Calculations with G0W0@PBE in VASP were performed for one candidate at a time, in order to identify among 9 crystals that contain gallium one whose band gap is 1.26 eV, within 0.10 eV. Relaxation of the crystal structures had been carried out with PBE before these calculations. For all candidates, the mean atomic mass is known in advance, as listed below.

| candidate | structure | mean atomic mass (u) |
|---|---|---|
| GaIn2BN4 | Pm | 45.8 |
| AlGaIn2O6 | R3 | 42.2 |
| GaAlN2 | P-4m2 | 31.2 |
| Sc2GaInCd2C4 | I-42m | 54.7 |
| GaTlTe2 | I4/mcm | 132.3 |
| ScGaSi2O7 | C2 | 25.7 |
| AlGa2As2P | P3m1 | 57.9 |
| Ga4As3P | R3m | 66.8 |
| Sc3GaN4 | P-43m | 32.6 |

Earlier results for crystals that contain gallium show that those with a higher mean atomic mass mostly have a smaller band gap. This relation was used to guide the choice of candidates.

A value of 1.10 eV was obtained for the first candidate, GaTlTe2. This result is too low, so a candidate with a lower mean atomic mass was taken next: Ga4As3P, with a mean atomic mass of 66.8 u. It gave 1.28 eV. The search was accordingly concluded, this crystal being the one that was looked for.